The question is at which biaxial strain in the (001) plane the band gap of HfMoO5 (Pm) reaches 0.457 eV, within 0.008 eV. Calculations with PBEsol in VASP 6.6.1 provide the answer. Only the settings -1.5, -0.75, 0, +0.75 and +1.5 % can be examined, as the runs are restricted to these values.

The first calculation, at +0.75 %, gives 0.436 eV. To learn how the value responds, a second run at 0 % follows the first, too low, result. It gives 0.474 eV. The search ended without a suitable setting. The target of 0.457 eV lies between the results for the neighbouring settings 0 % and +0.75 %, but neither comes within the tolerance. The closer of the two is 0 %, with 0.474 eV, and a straight line between the two results reaches the target at about +0.34 %.